**Target lattice parameter c of Sc5InN6 (C2/m): search over share of Sc replaced by Y**

For Sc5InN6 (C2/m), the share of Sc replaced by Y is to be found at which the lattice parameter c equals 5.906 Å to within 0.020 Å. The question is answered by calculations with PBE, using VASP 6.6.1. No settings other than 0, 40, 60, 80 and 100 % were considered in the calculations.

First, a run at 100 % is performed, giving 5.980 Å.

The extreme setting used first gave too high a value. Consequently, only the settings on one side were left to be tried, and the run with 80 % followed, yielding 5.917 Å. The deviation from the target is within the tolerance. The search was therefore closed.